### Finding the biaxial strain in the (0001) plane that gives GaGe2SbTe5 (P3m1) the mean nearest-neighbour distance we want

We run VASP with rev-vdW-DF2 on GaGe2SbTe5 (P3m1) and change the biaxial strain in the (0001) plane until the mean nearest-neighbour distance lands on 2.918 Å, within 0.002 Å. We can only run calculations at -2, -1, 0, +1 and +2 %, so those are the settings we have to work with.

At 0 %, our first calculation gives 2.928 Å.
Right now we are too high. Here the physics helps: stretching a crystal usually moves its atoms apart. That points us to −2 %, which gives 2.906 Å.
A straight line through our last two results says about −0.9 %. We pick −1 %, the setting nearest to it, and get 2.918 Å.
We are within the tolerance now, so we can stop. In total it takes three runs.